This section determines, by PBEsol calculations in Quantum ESPRESSO 7.5, the biaxial strain in the (010) plane that brings the density of Pb2SeSO6 (Pm) to 6.780 g/cm³ with a tolerance of 0.020 g/cm³. The available runs are restricted to -2, -1, 0, +1 and +2 %.

Starting at 0 % yields 6.869 g/cm³.
It is known that stretching a crystal usually lowers its density. With the present value too high, the search therefore moves to +1 %, which returns 6.777 g/cm³.
This falls within tolerance, so the search is complete after two runs.
An interpolation between runs places the exact value of 6.780 g/cm³ at around +0.97 %.